The aim is to find the biaxial strain in the (0001) plane at which MoTe2 (P6_3/mmc) has a minimum direct gap of 1.524 eV, within 0.003 eV. The runs were made with DD-r2SCANH in VASP. Structural relaxation had been done earlier, with r2SCAN+rVV10. The choice is limited to -3, -2, -1 and 0 %, since these are the only settings at which runs can be made.

The search starts at 0 %, with a result of 1.342 eV. The first run used a setting at one end of the available range, and its result was too low. Only settings on one side of it remain, so the next run uses −1 %, which gives 1.432 eV. Drawing a straight line through the two latest points puts the target at roughly −2.0 %. At −2 %, the nearest available setting, the result is 1.526 eV. This is close enough to the target to fall within the tolerance, and the search finishes with three runs.